# A search through crystals that contain lead for a wanted Young's modulus

In this section I try to find which of 12 crystals that contain lead has a Young's modulus of 51.30 GPa to within 7.00 GPa, calculating the Young's modulus of one candidate after another with PBE in the unnamed plane-wave code. The table below gives the mean nearest-neighbour distance for each candidate, taken from earlier calculations.

```
candidate                  mean nearest-neighbour distance (Å)
SrSn2PbO6 (P4/mmm)                                      2.2243
GePb4C3 (P-43m)                                         2.4208
Ca3PbF8 (P4/mmm)                                        2.4189
Zn3PbTe2SeS (Cm)                                        2.5351
Zn2PbSe2S (P-3m1)                                       2.7279
SnPb2S3 (P-3m1)                                         2.9670
Cd2PbP2 (P-4m2)                                         2.7999
Ba2ZrPbO6 (P4/mmm)                                      2.2963
Pb6Te2SeS3 (C2/m)                                       3.0527
SnPbO3 (cubic perovskite)                               2.2324
Sn3Pb3Te5S (Pmmm)                                       3.1600
GePb3C2 (I-4m2)                                         2.4350
```

The choice of candidates was guided by earlier results for crystals that contain lead, which show that those with a larger mean nearest-neighbour distance mostly have a lower Young's modulus.

I started with Ca3PbF8, and its Young's modulus comes out as 84.51 GPa.

The value is above the target, so the search moves to a candidate with a larger mean nearest-neighbour distance. This is Zn3PbTe2SeS, whose mean nearest-neighbour distance is 2.5351 Å, and it gives 35.99 GPa.

The last two results give a straight line that reaches the target at a mean nearest-neighbour distance of roughly 2.4984 Å, and GePb3C2, whose mean nearest-neighbour distance of 2.4350 Å is nearest among those left, gives 49.75 GPa.

This meets the target of 51.30 GPa within the tolerance, so the search ends with this crystal after three runs.